Adjusting the pressure to reach a set density of states near the Fermi level in MoSnTe4 (P2_1/m)

We sought the pressure at which the density of states near the Fermi level of MoSnTe4 (P2_1/m) reaches 0.47 states/eV per atom to within 0.01 states/eV per atom, using LDA calculations in CP2K. Prior to these calculations, all structures were relaxed with PBE+D3(BJ). Runs are available at 0, 1, 2, 3 and 4 GPa and at no other settings.

The first run was performed at 3 GPa and gave 0.58 states/eV per atom. The result lies above the target. To establish the trend, a second point was calculated at 1 GPa, giving 0.60 states/eV per atom. The last step moved in the wrong direction, so the next calculation was made on the other side, at 4 GPa. It gave 0.47 states/eV per atom. The result is within the tolerance, and no further runs were needed. In total the search took three runs.